Calculations with PBEsol in VASP are used to identify, among 9 crystals that contain germanium, a crystal with an elastic constant C33 of 160 GPa, within 9 GPa. Candidates are taken one at a time. The candidates and their mean nearest-neighbour distances, taken from earlier calculations, are as follows.

| candidate | mean nearest-neighbour distance (Å) |
|---|---|
| ZrSi3GeSnN8 (R3m) | 1.910 |
| SrGeSn (P-6m2) | 2.984 |
| Si4GeSn (I-4m2) | 2.413 |
| CaCo2Ge2 (I4/mmm) | 2.459 |
| Ti3Co3Si2Ge (P-62m) | 2.394 |
| ScNi2Ge2 (I4/mmm) | 2.440 |
| RbGe2AsBr2 (P-6m2) | 2.956 |
| SrPd2Ge2 (I4/mmm) | 2.677 |
| MgIn2GeN4 (I-4) | 1.974 |

For crystals that contain germanium, a larger mean nearest-neighbour distance has in earlier results usually been accompanied by a lower elastic constant C33. The next candidate was selected accordingly.

The search begins with Ti3Co3Si2Ge, which gives 300 GPa.

To lower the result, a candidate with a larger mean nearest-neighbour distance is selected: SrGeSn (2.984 Å), giving 54 GPa.

From the last two results, a linear estimate gives a mean nearest-neighbour distance of roughly 2.730 Å. The nearest remaining candidate, SrPd2Ge2, has 2.677 Å and gives 120 GPa.

The straight line through the two latest results indicates a mean nearest-neighbour distance of about 2.491 Å. Among those left, CaCo2Ge2, at 2.459 Å, is nearest. It yields 163 GPa.

As the result lies within the tolerance, the search ended with this crystal.